The band gap of Al2GaAs2P (Cm) as a function of strain along [100] under uniaxial stress, and where it hits the target

This search concerns Al2GaAs2P (Cm): which strain along [100] under uniaxial stress gives a band gap of 2.02 eV, within 0.02 eV? Each run is an HSE06@PBE calculation in GPAW 26.7.0. All structures used here come from a prior relaxation with PBE. We can only run the calculations at 0, +1.2, +2.4 and +3.6 %.

We start at 0 % and get 2.12 eV. The value from the first run, made at the extreme setting, is too high. With only one direction left, we take +2.4 % next. The result is 1.97 eV. Following a straight line through the two latest results, the target should lie near +1.6 %. The run at +1.2 %, the nearest setting, gives 2.05 eV. We end the search without a match. The neighbouring settings +1.2 % and +2.4 % bracket the target of 2.02 eV, yet both miss the tolerance. +1.2 % comes closest, giving 2.05 eV, and a linear estimate puts the target at about +1.6 %.